Among 9 crystals that contain magnesium, we looked for one with an effective hole mass of 0.60 mₑ, within 0.05 mₑ. The effective hole mass was calculated with TPSS in VASP, candidate by candidate. The minimum direct gap of every candidate was already known from earlier calculations. Here they are.

| candidate | minimum direct gap (eV) |
|---|---|
| MgCdSnO3 (Pmm2) | 1.14 |
| Mg4HfN4 (P-43m) | 2.67 |
| MgPb2Se2S (P3m1) | 0.78 |
| MgZn3O4 (I-42m) | 1.35 |
| Mg3Te2Se (Imm2) | 2.38 |
| Cs2Mg2SbP (P4mm) | 1.22 |
| Mg2HgSeS2 (P3m1) | 0.79 |
| MgSnAsP (I2_12_12_1) | 1.00 |
| MgCO3 (R-3c) | 5.80 |

Among crystals that contain magnesium, a larger minimum direct gap had mostly gone with a larger effective hole mass in earlier results. We used this to choose. First came Mg3Te2Se. Its effective hole mass was 0.78 mₑ. Above the target. A crystal with a smaller minimum direct gap was needed. We took MgZn3O4 (1.35 eV), which gave 0.63 mₑ. That result lay within the tolerance. This was the crystal looked for, found after two runs.